The question is which of 9 films that contain indium has an electron affinity of 3.898 eV, within 0.030 eV. We calculate the electron affinity with r2SCAN in VASP 6.6.1, one candidate at a time.

Each candidate's band gap is already known from earlier calculations, and the table shows them.

| candidate | crystal structure | film | band gap (eV) |
|---|---|---|---|
| Ga3In2As4P(11-20) | R3m | 4.1 Å | 1.942 |
| InI(001) | Cmcm | 9.3 Å | 2.077 |
| Al2In3As5(11-20) | R3m | 6.3 Å | 0.741 |
| Ga2InB2Sb5(11-20) | R3m | 8.2 Å | 0.432 |
| InAs(001) | Pa-3 | 11.3 Å | 0.610 |
| GaInP2(11-20) | R3m | 8.0 Å | 1.629 |
| In5Sb2As3(100) | I-4m2 | 6.7 Å | 0.405 |
| InCdSbS(11-20) | R3m | 11.0 Å | 1.171 |
| GaIn4Sb3As2(010) | Cm | 8.9 Å | 1.122 |

Earlier results for films that contain indium show that those with a larger band gap mostly have a smaller electron affinity. That gives us a way to choose the next candidate. First we calculate Ga3In2As4P(11-20). The result is 3.551 eV. We're under the target, so the next candidate should have a smaller band gap. InCdSbS(11-20) has 1.171 eV, and it comes out at 3.965 eV. The result is above the target, so we pick a crystal with a larger band gap, namely GaInP2(11-20) at 1.629 eV, and get 3.912 eV. So this crystal is the match, and the search ends after three runs.